### Candidates from crystals that contain iodine with a target Young's modulus

To find which of 9 crystals that contain iodine reaches a Young's modulus of 69 GPa within 4 GPa, the Young's modulus is calculated for one candidate after another with PET-OMAD-S in UPET. Candidates and their mean nearest-neighbour distance, from prior calculations:

| candidate | structure | mean nearest-neighbour distance (Å) |
|---|---|---|
| Na3LiI4 | P-43m | 2.87 |
| LuBi2IO4 | P4/mmm | 2.41 |
| CsSnI2Cl | Pmmm | 3.16 |
| Cs2GeI5Br | I4mm | 2.97 |
| Sc3C2I | P-3m1 | 2.41 |
| AgAuHg2Te2I2 | Pmc2_1 | 2.71 |
| CsGeI2Cl | Pmmm | 3.01 |
| AlTlPt4P3I3 | P3m1 | 2.51 |
| Cs2InAuI6 | P4/mmm | 3.13 |

Among crystals that contain iodine, a larger mean nearest-neighbour distance mostly goes with a lower Young's modulus, according to earlier results. The search uses this. For Cs2GeI5Br, the first candidate, the Young's modulus comes out as 12 GPa. Too low. The next choice is AgAuHg2Te2I2, whose mean nearest-neighbour distance is smaller at 2.71 Å. It yields 23 GPa. This is too low, so the next candidate has a smaller mean nearest-neighbour distance: LuBi2IO4, with 2.41 Å. It gives 101 GPa. From the last two points, a linear estimate points to a mean nearest-neighbour distance of roughly 2.53 Å. AlTlPt4P3I3, with 2.51 Å, is the nearest candidate left. Its result is 67 GPa. It matches the target of 69 GPa. Search complete after four runs.